Aim: find the biaxial strain in the (001) plane at which Si3N4 (Fd-3m) has a density of 3.984 g/cm³, within 0.008 g/cm³. The runs use MACE-MPA-0 in MACE. Runs can only be done at -1.5, -0.75, 0, +0.75 and +1.5 %. Nothing in between is available.

Starting at 0 %, the result is 3.908 g/cm³.

Current result too low. Physically, stretching a crystal usually lowers its density. That points towards -0.75 %, which returns 3.947 g/cm³.

On a straight line through the last two results, the target would lie at about -1.46 %. The nearest setting to hand is -1.5 %. It gives 3.987 g/cm³.

That is near enough to 3.984 g/cm³. Search finished after three runs.